We search 13 crystals of space group Cmc2_1 for a band gap of 2.779 eV, within 0.100 eV. Each candidate needs its own calculation. These use PBE in SIESTA.

The table below lists the mean nearest-neighbour distance of each candidate from earlier calculations.

```
candidate  mean nearest-neighbour distance (Å)
Ni4Si3Ge                                2.3081
Rb2S3                                   2.6026
PdPt2Se3                                2.6162
Zn2CdS3                                 2.4100
LaSbO4                                  2.0887
Li2SiO3                                 1.7472
Li2GeO3                                 1.8450
CoPt3Si4                                2.3663
PdPt2S3                                 2.3380
NiPt3Si4                                2.3933
SrMgH4                                  2.0176
PdPt2Te3                                2.8206
Na2GeO3                                 1.9650
```

The choice is guided by earlier results for crystals of space group Cmc2_1. In those, the mean nearest-neighbour distance and the band gap mostly move in opposite directions. A larger mean nearest-neighbour distance therefore points to a smaller band gap. We begin with Zn2CdS3, which gives 1.825 eV. The last result is too low. We therefore try Ni4Si3Ge, whose mean nearest-neighbour distance of 2.3081 Å is smaller. This gives 0.000 eV. The result for Ni4Si3Ge moved away from the target. This goes against the rule of thumb. So the mean nearest-neighbour distance is not all that counts. We continue the search. We are below the target. Next is Li2SiO3, with a smaller mean nearest-neighbour distance of 1.7472 Å. Its result is 5.024 eV. Draw a straight line through the last two points. It meets the target at a mean nearest-neighbour distance of about 1.9978 Å. We take SrMgH4, with 2.0176 Å, which gives 2.837 eV. This crystal meets the tolerance. The search ends after four runs.